At which biaxial strain in the (11-20) plane does the mean nearest-neighbour distance of SiC (P3m1) come to 1.8729 Å, within 0.0020 Å? This is determined with PET-MAD-S 1.6 in UPET. Runs exist for -2, -1, 0, +1 and +2 % and for no other setting.

A first run at 0 % gives 1.8860 Å. Because stretching a crystal usually moves its atoms apart, a value that is too high calls for -1 %. This gives 1.8725 Å. This lies within tolerance, so the search stops after two runs. Between the runs, interpolation gives about -0.97 % for exactly 1.8729 Å.